Which of 8 crystals of space group P4/mmm that contain sulfur has a Young's modulus of 106 GPa, within 1 GPa? The Young's modulus is calculated for one candidate at a time with r2SCAN in VASP.

Earlier calculations provide the formation energy for every candidate. These values are collected below.

\begin{tabular}{lr}
\hline
candidate & formation energy (eV/atom) \\
\hline
Sn3PbSe3S & -0.4534 \\
Sn2TeS & -0.2359 \\
GeSnS2 & -0.2256 \\
Pt2SeS & -0.0214 \\
Cd2TeS & -0.4537 \\
Sn3PbSe2S2 & -0.4404 \\
Sn3PbSeS3 & -0.4419 \\
Ge2TeS & 0.0274 \\
\hline
\end{tabular}

In crystals of space group P4/mmm that contain sulfur, as earlier results show, those with a higher formation energy mostly also have a higher Young's modulus. The search is directed accordingly. A first calculation for Sn2TeS yields 73 GPa. This is too low, so a crystal with a higher formation energy comes next: Ge2TeS, whose formation energy is 0.0274 eV/atom. It gives 106 GPa. This crystal matches the target of 106 GPa within the tolerance and is the one that was looked for.